Target: a basal-plane lattice thermal conductivity at 300 K of 13.8 W/(m K) for Mg4ZnO5 (I4/mmm), to within 0.6 W/(m K). Variable: biaxial strain in the (001) plane. Calculations: PBEsol, VASP 6.6.1. Calculations are available only at -1.2, 0, +1.2 and +2.4 %.

The search begins at -1.2 % with a result of 26.2 W/(m K). Run 1 was placed at a boundary setting and returned a value above the target. All remaining candidates lie on one side of it. The next run, at 0 %, returned 22.4 W/(m K). By a linear estimate from the two latest runs, the target lies at about +2.7 %. The run is made at +2.4 %, the nearest possible setting, and gives 13.7 W/(m K). The deviation from the target 13.8 W/(m K) is within the tolerance, so the search stops here.